### Selecting from films with (11-20) faces by ionisation energy

Which of 13 films with (11-20) faces has an ionisation energy of 4.59 eV, within 0.05 eV? We calculate the ionisation energy with PBE in GPAW 26.7.0, one candidate at a time. We take the crystal structures from relaxations carried out beforehand with PBEsol. The starting point is the band gap of each candidate, which earlier calculations supply as follows.

| candidate | crystal structure | film | band gap (eV) |
|---|---|---|---|
| LiNbO3(11-20) | R-3 | 10.4 Å | 3.7 |
| Mg2Zn2Se3O(11-20) | – | 8 Å, O at the surface | 2.3 |
| AlGaSbAs(11-20) | P3m1 | 8.4 Å | 1.2 |
| Ga2InSb2As(11-20) | P3m1 | 6.5 Å | 0.2 |
| ScInN2(11-20) | P3m1 | 3.5 Å | 1.6 |
| Ge2Sn(11-20) | P3m1 | 4.2 Å, H-capped | 1.7 |
| CaCdGeP2(11-20) | P6_3mc | 4.0 Å | 0.6 |
| MgBeO2(11-20) | P3m1 | 13.5 Å | 3.4 |
| GaInSb2(11-20) | P3m1 | 6.7 Å | 0.5 |
| Mg4TeSeS2(11-20) | P3m1 | 6.3 Å | 2.6 |
| Al2GaSb3(11-20) | P3m1 | 4.3 Å | 1.4 |
| Na2YBiS4(11-20) | – | 8 Å, Y at the surface | 2.7 |
| HgCdTe2(11-20) | P3m1 | 4.6 Å | 2.1 |

Among films with (11-20) faces, a larger band gap mostly goes with a higher ionisation energy, as earlier results show. The search uses this relation to choose its candidates. A first calculation, for LiNbO3(11-20), returns 7.06 eV. This result is too high, so we turn to a crystal with a smaller band gap: Ga2InSb2As(11-20), whose band gap is 0.2 eV. It gives 4.59 eV. The result meets the target of 4.59 eV, so this crystal is the one sought.